The task is to find which of 13 crystals that contain sodium has a minimum direct gap of 2.5 eV, within 0.3 eV. The minimum direct gap is computed with mBJ in VASP, one candidate at a time. Keep in mind that the geometries come from an earlier relaxation with r2SCAN. Each candidate's mean atomic mass is known beforehand and appears in the table below.

```
candidate           mean atomic mass (u)
Na4HgP2 (R-3m)                     50.64
NaLaTi2O6 (P4/mmm)                 35.36
Rb2NaAlF6 (Fm-3m)                  33.49
Na2H3CO4F (P2_1/m)                 13.09
Na2Zn2O3 (P2_1/c)                  32.11
NaNO3 (R-3c)                       17.00
NaLiY2S4 (Cm)                      42.00
NaAlSiO4 (P6_3)                    20.29
NaAlSi2O6 (C2/c)                   20.21
K2NaAlF6 (Fm-3m)                   24.22
NaTi2BiO6 (R3)                     42.37
NaPb2BiO6 (P4mm)                   74.24
NaLaZr2O6 (I-42m)                  44.03
```

For crystals that contain sodium, previous results indicate that the minimum direct gap mostly falls as the mean atomic mass rises: a higher mean atomic mass tends to mean a smaller minimum direct gap. The choice of candidate follows this trend.

Run 1: K2NaAlF6, giving 11.2 eV. Since the value is too high, the next choice is NaPb2BiO6, whose mean atomic mass of 74.24 u is higher. It yields 1.8 eV. The result falls short, so we pick Na4HgP2, with a lower mean atomic mass of 50.64 u. Its result is 2.3 eV. This is close enough to the target, and the search among the candidates ends here after three runs.